## Finding the biaxial strain in the (010) plane that gives Zn4TeSeS2 (Pmm2) the wanted mean nearest-neighbour distance

For Zn4TeSeS2 (Pmm2), the task is to tune the biaxial strain in the (010) plane until the mean nearest-neighbour distance is 2.3753 Å to within 0.0020 Å. The calculations were done with PBEsol in Quantum ESPRESSO. Only -3, -2, -1 and 0 % are available as settings for the runs, so intermediate values can't be checked directly.

At 0 %, the first calculation comes out at 2.4007 Å. The value so far is too high. Since stretching a crystal usually moves its atoms apart, the next setting to try is −1 %, which gave 2.3883 Å. From the last two runs, a linear estimate gives about −2.0 %. The next run is at −2 %, the closest setting available, and it gives 2.3765 Å. Good enough, as it's inside the tolerance, and the search ends there.